Finding the share of As replaced by P that gives Ga2SbAs (P3m1) the wanted density

Let's find, for Ga2SbAs (P3m1), the share of As replaced by P at which the density is 5.13 g/cm³, allowing 0.02 g/cm³ either way. The calculations are done with r2SCAN in the unnamed plane-wave code. The runs available to us cover 0, 33.3, 66.7 and 100 %, and nothing in between.

At 100 %, the first calculation comes out at 4.97 g/cm³.
Because the first run used an extreme setting and undershot, every remaining candidate lies on the same side. Next up is 33.3 %, and it comes out at 5.27 g/cm³.
From a linear estimate based on the last two runs, the target should be near 64 %, so the next run is at 66.7 %, the nearest available, giving 5.13 g/cm³.
Here the result is inside the tolerance, and the search is done after three runs.